## BP (zinc blende): the biaxial strain in the (110) plane required for a given volume per atom

For BP (zinc blende), the biaxial strain in the (110) plane was sought at which the volume per atom equals 11.094 Å³, within 0.050 Å³. The answer was obtained from PBEsol calculations in VASP. The answer has to be looked for among -2.4, -1.2, 0, +1.2 and +2.4 %, since runs are possible at these settings only.

First, a run at 0 % was made, giving 11.551 Å³.

The run so far gave a value that is too high, and stretching a crystal usually gives it more volume. This points towards -1.2 %, which was run next and gave 11.314 Å³.

A straight line through the last two results gives about -2.3 % for the target. The nearest available setting is -2.4 %, which gave 11.085 Å³.

This agrees with the target of 11.094 Å³ within the tolerance. In total, three runs were made.